The volume per atom of ZnHgS2 (R3m) was calculated with VASP at the r2SCAN level for several values of the share of Hg replaced by Mg, until a value of 21.8 Å³ was reached within 0.1 Å³. The available settings are restricted to 0, 25, 50, 75 and 100 %.

The search was started at 0 %, where 22.7 Å³ was found. The first run sat at the edge of the available settings and exceeded the target. The search therefore moved inward to 50 %, where the result was 21.8 Å³. With this value, the target is reproduced within the tolerance, and the search was terminated.